Using r2SCAN in the unnamed code, we will search for the pressure at which the basal-plane Drude plasma energy of MgB2 (P6/mmm) comes to 7.33 eV, allowing a deviation of 0.02 eV. In this tutorial, the only settings we can run are 0, 5, 10 and 20 GPa.

Starting at 0 GPa, the result is 7.25 eV. With the first run at the end of the range and its value too low, the settings on one side are all that is left. The run with 10 GPa gives 7.45 eV. Next, we draw a straight line through the last two points. It meets the target near 4.0 GPa, so we run at 5 GPa, the closest setting, and get 7.34 eV. We are now within the tolerance, which ends the search after three runs.